Our goal was a mean nearest-neighbour distance of 2.706 Å, within 0.003 Å, for BaO (NiAs type). The question was which biaxial strain in the (11-20) plane gave this, and we found out by calculation with WC in GPAW. We restricted ourselves to -2.4, -1.6, -0.8 and 0 %, because no calculations could be carried out at any other setting.

We began with a run at 0 %, which gave 2.728 Å.

At this point the value was too high. We knew that stretching a crystal usually moves its atoms apart, so we chose -0.8 % as the next setting, on the side that this pointed to. It gave 2.706 Å. Since this was close enough to the target of 2.706 Å, no further runs were needed.